# Target band gap in crystals of two elements

The search looks among 11 crystals of two elements for one with a band gap of 1.2 eV ± 0.1 eV. Candidates are calculated one by one with PBEsol+D3(BJ) in GPAW. Lattice parameters and atomic positions were fixed at the values from a PBE relaxation.

Known values of mean atomic mass for all candidates:

```
candidate,structure,mean atomic mass (u)
SiC,P6_3mc,20.0
K2S3,Cmc2_1,34.9
Ge3N4,P6_3/m,39.1
CdSe,NiAs type,95.7
InN,wurtzite,64.4
AlCu3,Pmmn,54.4
MgO,P4_2/mnm,20.2
ZnO,zinc blende,40.7
GaP,zinc blende,50.3
SnSe2,Fd-3m,92.2
CdS,NiAs type,72.2
```

Within crystals of two elements, earlier results link a higher mean atomic mass to a smaller band gap in most cases. Candidates are chosen with this in mind.

Candidate 1, AlCu3, yields 0.0 eV.

That is too low, so a crystal with a lower mean atomic mass comes next: MgO, with a mean atomic mass of 20.2 u. It gives 3.3 eV.

From a straight line through the last two points, the target lies at a mean atomic mass of about 42.0 u, so ZnO, the nearest remaining candidate at 40.7 u, is next and gives 0.5 eV.

Joining the last two results by a straight line gives a mean atomic mass of roughly 35.6 u. Among those left, K2S3 is nearest at 34.9 u. It yields 1.2 eV.

Result: K2S3, with 1.2 eV, meets the target of 1.2 eV.